Which of 12 crystals of four elements has a maximum zone-centre phonon frequency without LO shift of 315 cm⁻¹, within 20 cm⁻¹? I calculate the maximum zone-centre phonon frequency without LO shift with PET-OMAD-S in UPET, one candidate at a time.

The mean atomic mass of each candidate is already known and is listed below.

```
candidate	structure	mean atomic mass (u)
YSc2InN4	Pmm2	43.7
Zr3Hf3Al6C10	P3m1	49.6
ZnHg2PbS4	R3m	100.2
Ti2VCN2	Imm2	31.1
GaIn3Sb3As	Pmm2	106.8
Ca4Au2PbBi	R-3m	121.3
ScAl2Ga3N6	P3m1	32.7
HfTi2WSi4	Pm	71.3
ZrAlCN	P4/mmm	36.1
In3BiTe4Se2	Imm2	122.2
Zn2Cd2TeS3	P3m1	72.4
Al2In3BN6	P3m1	41.1
```

Earlier results for crystals of four elements show that those with a higher mean atomic mass mostly have a lower maximum zone-centre phonon frequency without LO shift. I used this to choose among the candidates.

Starting with ScAl2Ga3N6, I obtain a maximum zone-centre phonon frequency without LO shift of 765 cm⁻¹. The result is too high. I move to a higher mean atomic mass and try HfTi2WSi4 (71.3 u), which gives 439 cm⁻¹. Too high, so next comes Zn2Cd2TeS3 with a higher mean atomic mass of 72.4 u, giving 320 cm⁻¹. With this result, the search is complete. This is the crystal I was after.